Which of these 8 crystals that contain scandium has a Young's modulus of 101 GPa, within 9 GPa? We find out by calculating one candidate after another with PET-OMAD-S in UPET 0.3.1. From earlier calculations, the volume per atom of each candidate is already known:

| candidate | structure | volume per atom (Å³) |
|---|---|---|
| ScAlP2 | R-3m | 17.1 |
| LiSc3Pd4 | Im-3m | 16.5 |
| ScHf3N4 | Pm-3m | 11.3 |
| ScAlO3 | R3c | 9.8 |
| YSc2AlN4 | Cm | 11.3 |
| MgSc2S4 | spinel | 21.1 |
| YSc2InN4 | I4/mmm | 12.4 |
| LaSc3P4 | Pm-3m | 20.6 |

Earlier results on crystals that contain scandium link the two properties. Where the volume per atom is larger, the Young's modulus is mostly lower, and this guides which candidate to try.

MgSc2S4 first. Its Young's modulus is 61 GPa.

Too low, so we go to a smaller volume per atom: LaSc3P4 (20.6 Å³), which gives 103 GPa.

So this is the crystal we were looking for.